This section looks for the share of Zr replaced by Ti that gives LiZr (P4/nmm) a volume per atom of 19.659 Å³, within 0.200 Å³. All runs use PW91 in SIESTA 5.4.2. Calculations are available only at 0, 25, 50, 75 and 100 %.

A first calculation at 100 % yields 18.315 Å³. The first run used an extreme setting. Its value was too low. Only settings on one side remain. The next run uses 75 %. It gives 19.120 Å³. A linear estimate from the last two runs puts the target near 58 %. The closest setting that can be used is 50 %. The run there gives 20.041 Å³. Settings 50 % and 75 % are neighbours. One result lies above 19.659 Å³, the other below it. Both are outside the tolerance. The closer result belongs to 50 % and is 20.041 Å³. A linear estimate places the target at about 60 %.